The goal is to find the shear strain between [001] and [110] that gives AlNi (CsCl type) a mean nearest-neighbour distance of 2.3968 Å, within 0.0040 Å. Calculations with PBEsol in the unnamed code are used for this. Results can be computed for 0, +2.25, +4.5 and +6.75 %, but not for any other setting.

At 0 %, the first run gives 2.4783 Å. A value above the target at the end of the range leaves only one direction open. The run with +4.5 % comes next and gives 2.4258 Å. I drew a straight line through the last two results. It meets the target at about +7.0 %. The nearest setting is +6.75 %, which gives 2.3996 Å. This value is close enough to 2.3968 Å. No further runs are needed.